## Which of the crystals that contain tin has the wanted minimum direct gap

A minimum direct gap of 0.980 eV, within 0.200 eV, is sought among 12 crystals that contain tin. The minimum direct gap of each candidate is obtained separately from an HSE06 calculation in VASP 6.6.1. The geometries are taken from an earlier relaxation carried out with PBEsol. For each candidate, the table gives the mean atomic mass, which is known in advance.

| candidate | mean atomic mass (u) |
|---|---|
| TiSnO4 (C2) | 38.43 |
| GeSn2Te2S (P3m1) | 99.55 |
| TiGeSn2O8 (P-1) | 40.49 |
| Sn2Pb4P2O13 (Imm2) | 63.63 |
| Mg4ZrSnO8 (P2/m) | 31.08 |
| HfSn3O8 (C222) | 55.22 |
| YAuSn (half-Heusler) | 134.86 |
| ZrSnO4 (C2) | 45.66 |
| SnPb4S5 (R-3m) | 110.78 |
| TiSiSn2O8 (P-1) | 36.78 |
| Mg4HfSnO8 (P2/m) | 37.32 |
| Cu4Hg2GeSnS8 (Amm2) | 68.95 |

Earlier results for crystals that contain tin show that those with a higher mean atomic mass mostly have a smaller minimum direct gap, and this guides the choice of candidates.

First to be calculated is Mg4ZrSnO8, which comes out at 5.239 eV. Since the result lies above the target, the next candidate should have a higher mean atomic mass. The crystal SnPb4S5, with 110.78 u, gives 0.489 eV. Following a straight line through the last two results, the target should lie at a mean atomic mass of about 102.54 u. The nearest candidate still available is GeSn2Te2S, with 99.55 u, and it gives 0.319 eV. For GeSn2Te2S the result departed from the target against expectation, showing that the mean atomic mass is only part of the picture. The search carries on from here. To bring the result up, a crystal with a lower mean atomic mass is needed, and Cu4Hg2GeSnS8, with a mean atomic mass of 68.95 u, gives 0.934 eV. This meets the target of 0.980 eV within the tolerance, so this crystal is the match, after four runs.